A search among crystals that contain antimony for a wanted value of minimum direct gap

The question is which of 10 crystals that contain antimony has a minimum direct gap of 1.9 eV, within 0.1 eV. The minimum direct gap was calculated for one candidate at a time, with PBE+D3(BJ) in VASP.

For each candidate, the mean nearest-neighbour distance from earlier calculations is as follows.

| candidate | mean nearest-neighbour distance (Å) |
|---|---|
| Al2SbAsO8 (P222) | 1.802 |
| LiSbNF (R3m) | 2.015 |
| Sb4AsTe4Br (Cm) | 2.921 |
| AlSbTeSe2 (R3m) | 2.733 |
| Bi3SbTe6 (Cm) | 3.069 |
| BiSb3Te4Se2 (R3m) | 3.002 |
| BiSbS2I2 (Pmc2_1) | 2.766 |
| Bi3SbTe3S3 (Pm) | 2.894 |
| Sb4S4I3Br (Pm) | 2.697 |
| NbSbF8 (Cmmm) | 1.954 |

The choice of the next candidate is guided by earlier results for crystals that contain antimony, in which a larger mean nearest-neighbour distance mostly coincided with a smaller minimum direct gap. For the first candidate, AlSbTeSe2, the minimum direct gap comes out as 0.5 eV. Since the result is below the target, I chose a crystal with a smaller mean nearest-neighbour distance, namely LiSbNF (2.015 Å), which gave 2.2 eV. The value is too high. Moving to a larger mean nearest-neighbour distance, the next candidate was Sb4S4I3Br, with 2.697 Å, and it gave 1.5 eV. I have to report that the search did not turn up the crystal. From the data collected so far, and following the selection rule, its mean nearest-neighbour distance ought to lie between 2.015 Å and 2.697 Å. No candidate that has not yet been tried sits in that window. For reference, the closest result was 2.2 eV for LiSbNF.